For CsCaBr3 (cubic perovskite), the aim is to find the pressure at which the density comes to 3.767 g/cm³, within 0.040 g/cm³, using CHGNet 0.3.0 calculations in the chgnet package. Only the settings 0, 1.5, 3 and 6 GPa were available for the runs.

At 0 GPa, the first run yields 3.554 g/cm³. It is known that pressure raises the density. With the present value too low, the next run therefore uses 3 GPa, which yields 3.996 g/cm³. Drawing a straight line through the last two results puts the target at about 1.4 GPa, so the next run is at 1.5 GPa, the nearest setting available. It gives 3.793 g/cm³. Here the tolerance is met, and the search stops after three runs in total.